Search over biaxial strain in the (010) plane for Nb6C5 (C2/m). Goal: mean nearest-neighbour distance = 2.165 Å within 0.001 Å. Runs: PET-OMat-S, UPET 0.3.1. Runs are available only at 0, +1.5, +3 and +4.5 %.

At +4.5 %: 2.172 Å.

+1.5 % was chosen next because stretching a crystal usually moves its atoms apart and the value so far is too high. It gives 2.159 Å.

Estimate by straight line: +2.9 %. Next run at +3 %: 2.165 Å.

That meets the tolerance. No further runs needed.